At what biaxial strain in its plane does Mg4I5Br3 (single layer) have a mean nearest-neighbour distance of 2.8170 Å, within 0.0020 Å? Calculations with PET-OMAD-S in UPET answer this. The data cover the settings 0, +1.5, +3 and +4.5 % and no others.

A first calculation at +1.5 % returns 2.7872 Å. It is known that stretching a crystal usually moves its atoms apart. With the current value too low, the next run uses +3 % and yields 2.8029 Å. A straight line through the last two runs reaches the target at about +4.3 %. The nearest available setting is +4.5 %, which gives 2.8182 Å. That result meets the target of 2.8170 Å within the tolerance, so no further runs are needed.